Calculations with PBEsol in VASP 6.6.1 were used to find at which share of Ba replaced by Sr the lattice parameter c of Ba3ZrTi2O9 (P-3m1) came to 7.006 Å, within 0.005 Å. Only the settings 0, 33.3, 66.7 and 100 % were open to calculation.

The search began at 33.3 %, where the calculation gave 6.967 Å. With the result too low and no direction yet known, the next run was placed at 66.7 %. It gave 6.922 Å. From the last two runs, a linear estimate placed the target at roughly 4 %. The nearest setting available was 0 %, which gave 7.003 Å. The result lay within the tolerance around the target of 7.006 Å, so no further run was made.